### Searching among crystals of four elements for a given mean nearest-neighbour distance

We look for a mean nearest-neighbour distance of 2.417 Å, within 0.030 Å, among 13 crystals of four elements. The candidates are calculated one after the other with CHGNet 0.3.0, run in the chgnet package.

The mean atomic mass of every candidate is known beforehand and is shown below.

| candidate | structure | mean atomic mass (u) |
|---|---|---|
| AlTlBi2O6 | P4/mmm | 74.53 |
| Ti5NiSi2B | Amm2 | 40.56 |
| Sc2GeTe2Se2 | Imm2 | 82.24 |
| AlIn3As3N | P3m1 | 76.28 |
| ScTaV2Re2 | Imm2 | 116.70 |
| K2NaInF6 | Fm-3m | 33.00 |
| SrMnInO4 | I4mm | 45.91 |
| TiZn4SiO8 | F-43m | 33.25 |
| Na5MnSO2 | P4/mmm | 25.99 |
| YScSi2O7 | C2 | 27.46 |
| NbFeSe2O2 | Cmmm | 56.45 |
| BaNbAl2O6 | I-42m | 38.02 |
| Al2Ga2Sb3As | R3m | 79.20 |

A trend from earlier results guides the choice. Among crystals of four elements, those whose mean atomic mass is higher mostly have a mean nearest-neighbour distance that is larger.

We begin with Na5MnSO2. Its mean nearest-neighbour distance comes out as 2.271 Å. We are below the target, so the next crystal should have a higher mean atomic mass. BaNbAl2O6 fits, with 38.02 u, and gives 2.038 Å. The rule of thumb fails for BaNbAl2O6. Its result lies further from the target, so the mean atomic mass does not tell the whole story. We go on. We are below the target, so the next crystal should have a higher mean atomic mass. AlTlBi2O6 fits, with 74.53 u, and gives 2.090 Å. The result falls short of the target. So we look for a higher mean atomic mass and take ScTaV2Re2, with 116.70 u. Its result is 2.698 Å. The value is above the target. We therefore choose Sc2GeTe2Se2, which has a lower mean atomic mass of 82.24 u, and obtain 2.718 Å. This is a setback. Sc2GeTe2Se2 lands further from the target, contrary to the rule of thumb, which shows that the mean atomic mass is not the only factor. We keep searching. We are above the target, so the next crystal should have a lower mean atomic mass. AlIn3As3N fits, with 76.28 u, and gives 2.402 Å. We are now within the tolerance, so this is the crystal the search was meant to find.